**Searching tin-doped crystals for a target substitution energy**

We calculate the substitution energy of 8 tin-doped crystals one after another, with SevenNet-l3i5 in SevenNet 0.13.0, until one lands within 0.060 eV of 2.034 eV.

Each candidate already has a calculated distance to the site's neighbours. The values are these:

\begin{tabular}{lrrr}
\hline
candidate & crystal structure & defect & mean distance to neighbours (Å) \\
\hline
AlF3 & Cmcm & Sn-doped, cell of 24 atoms & 2.13 \\
In4AsP3 & Cm & Sn-doped, cell of 32 atoms & 2.62 \\
InTlSe2 & I4/mcm & Sn-doped, cell of 32 atoms & 2.61 \\
GaInAsP & R3m & Sn-doped, cell of 32 atoms & 2.70 \\
Si3Ge9N16 & P1 & Sn-doped, cell of 28 atoms & 2.02 \\
Al4CuRh & I422 & Sn-doped, cell of 24 atoms & 3.04 \\
AlGa5PN5 & R3 & Sn-doped, cell of 24 atoms & 2.23 \\
Al2CoRu & Heusler & Sn-doped, cell of 32 atoms & 2.61 \\
\hline
\end{tabular}

Earlier results on tin-doped crystals guide the selection. Where the distance to the site's neighbours is larger, the substitution energy is mostly lower.

The candidate Sn-doped GaInAsP goes first and gives 1.121 eV. Since the value is too low, we choose Sn-doped Al2CoRu, whose distance to the site's neighbours is smaller at 2.61 Å. Its result is 1.879 eV. The value is too low. Next comes Sn-doped AlGa5PN5, with a smaller distance to the site's neighbours of 2.23 Å, and it gives 2.033 eV. That is within the tolerance, so this crystal is the one sought. The search stops here.